## Setting the lattice parameter c of HfCo2Si2 (I4/mmm) by variation of pressure

Target: lattice parameter c of HfCo2Si2 (I4/mmm) equal to 9.387 Å, within 0.004 Å. The pressure needed is found from LDA calculations in Quantum ESPRESSO 7.5. No settings other than 0, 2, 4 and 6 GPa can be run.

A first run at 0 GPa gives 9.440 Å. Because pressure usually shortens the lattice parameters, and the value obtained so far is too high, the search was moved to 4 GPa. This run gave 9.389 Å. This meets the target of 9.387 Å within the tolerance. No further runs were made.